Search over 14 crystals of space group Pm for a maximum zone-centre phonon frequency without LO shift of 1006.12 cm⁻¹, to within 30.00 cm⁻¹. Calculations: PET-OMat-S in UPET, one crystal at a time. Table of mean nearest-neighbour distances for the candidates, taken from earlier calculations:

| candidate | mean nearest-neighbour distance (Å) |
|---|---|
| HfNiSiGe | 2.47 |
| Mg2Hg3Pt3 | 2.77 |
| In2B2AsP3 | 2.16 |
| HfTa2Mo3C6 | 2.18 |
| Ti2CoCu | 2.55 |
| Ta2NbCN2 | 2.10 |
| Al2BAsN4 | 1.76 |
| AgAuPdSn | 2.85 |
| Si4GeSnN8 | 1.77 |
| CoNi7Si3Ge | 2.32 |
| HfTaN | 2.19 |
| HfSi5Ge3C3 | 2.07 |
| Cd3Pd3Sb2 | 2.78 |
| Al4In4P3N5 | 2.08 |

Within crystals of space group Pm, earlier results suggest that a larger mean nearest-neighbour distance mostly means a lower maximum zone-centre phonon frequency without LO shift. Candidates picked with that in mind.

First candidate: Ti2CoCu, maximum zone-centre phonon frequency without LO shift 290.66 cm⁻¹. Too low, so next a crystal with a smaller mean nearest-neighbour distance: Al2BAsN4 (mean nearest-neighbour distance 1.76 Å), which gives 1004.00 cm⁻¹. This is the crystal sought (target 1006.12 cm⁻¹). Search stopped after two runs.